Which of 11 crystals that contain iron has a mean nearest-neighbour distance of 2.4819 Å, within 0.0020 Å? I calculate the mean nearest-neighbour distance one candidate at a time with MEAM in LAMMPS.

Each candidate's mean atomic mass is known in advance. The table gives it.

| candidate | mean atomic mass (u) |
|---|---|
| MnFeCo2 (Imm2) | 57 |
| Fe3Co (R-3m) | 57 |
| MnFeNi6 (Pmm2) | 58 |
| NbFe3 (Fm-3m) | 65 |
| Fe2Co4Ni (C2/m) | 58 |
| Mn2Fe4CoNi (Pmmm) | 56 |
| MnFeCoNi2 (Pm) | 57 |
| Fe3Co3Ni4 (P4mm) | 58 |
| Fe2Co3Ni (Pmm2) | 58 |
| FeNi (Pmmn) | 57 |
| Fe7Co5Ni2 (Cmmm) | 57 |

For crystals that contain iron, earlier results show mean atomic mass and mean nearest-neighbour distance mostly rising together: a higher mean atomic mass usually means a larger mean nearest-neighbour distance. I pick candidates accordingly.

The first candidate is Fe3Co, and its mean nearest-neighbour distance comes out as 2.4598 Å. That is too low, so I turn to a crystal with a higher mean atomic mass: MnFeNi6, at 58 u. It gives 2.4812 Å. This crystal fits the requirement. Search complete.